Which of 11 sheets that contain oxygen has an electron affinity of 4.6 eV, within 0.2 eV? The electron affinity is calculated for one candidate at a time, with PBE+D3(BJ) in VASP. We start from known values of the band gap. Earlier calculations give them for all candidates, as listed below.

\begin{tabular}{lrr}
\hline
candidate & form & band gap (eV) \\
\hline
Tl2O & single layer & 0.95 \\
LiIO4 & 5 layers & 1.75 \\
InClO & single layer & 2.63 \\
NiPtO4 & 2 layers & 0.49 \\
Mg2H2O3 & 3 layers & 2.78 \\
Ti2CO2 & 2 layers & 1.03 \\
SnPbO2 & 4 layers & 0.79 \\
ZrV2H2O6 & single layer & 2.76 \\
AlOF & 2 layers & 5.62 \\
SnO2 & turned 180°, O over O & 2.33 \\
CuH2SO5 & single layer & 0.60 \\
\hline
\end{tabular}

Earlier results for sheets that contain oxygen show a trend. Those with a larger band gap mostly have a smaller electron affinity. We use this to guide the choice.

First, SnPbO2 is calculated. The result is 3.9 eV.

The result is below the target. The next choice is NiPtO4, with a smaller band gap of 0.49 eV. It gives 6.8 eV.

The value exceeds the target. CuH2SO5, whose band gap is larger at 0.60 eV, is calculated next. It gives 6.3 eV.

This search closes without a result. The target is 4.6 eV. The results so far place the wanted band gap between 0.60 eV and 0.79 eV. No untried candidate has a value there. The best result was 3.9 eV, for SnPbO2.